Here we search for the biaxial strain in the (10-10) plane that gives ZnHgS2 (P3m1) a volume per atom of 22.415 Å³, with a tolerance of 0.020 Å³, by running PBEsol calculations in VASP. Runs are available at -1, -0.5, 0, +0.5 and +1 % and at no other settings.

Our starting point is 0 %, which gives 22.201 Å³.

The value so far is too low. We know that stretching a crystal usually gives it more volume, so the next setting to try is +1 %. It gives 22.404 Å³. This result is close enough to the target, so the search stops after two runs.